This search looks for the biaxial strain in the (110) plane at which the volume per atom of Mn2ZnTe4 (spinel) comes to 27.089 Å³, to within 0.040 Å³. PBE calculations, run in GPAW. The available settings are -0.8, 0, +0.8 and +1.6 %, and no others can be run.

Run 1: +0.8 %, result 27.335 Å³.

Current result: too high. Because stretching a crystal usually gives it more volume, -0.8 % is the setting to try next. The run gives 26.861 Å³.

Straight-line estimate: -0.03 %. Next run at 0 %, the nearest available, returns 27.099 Å³.

This is within tolerance of the target, so the search ends.